This search looks for a band gap of 1.022 eV, within 0.100 eV, among 10 crystals of space group Fmm2, calculating one candidate at a time with r2SCAN+D3(BJ) in VASP. The mean nearest-neighbour distance of every candidate is known from earlier calculations:

```
candidate     mean nearest-neighbour distance (Å)
ScB6N7                                     1.4737
AlB7As8                                    1.9751
Al2B2P3N                                   1.8692
InB6N7                                     1.4775
ZrHf2TiBr4N4                               2.2674
Al2B2PN3                                   1.7443
B6SbN7                                     1.4835
AlB7P8                                     1.8800
AlB7N8                                     1.4713
AlB6N7                                     1.4615
```

For crystals of space group Fmm2, earlier results show mean nearest-neighbour distance and band gap mostly moving in opposite directions. A larger mean nearest-neighbour distance therefore points to a smaller band gap.

The first candidate is Al2B2P3N, with a band gap of 0.348 eV. This is too low, so the next candidate has a smaller mean nearest-neighbour distance: Al2B2PN3, at 1.7443 Å. It gives 1.038 eV. This crystal is the one sought, and the search ends.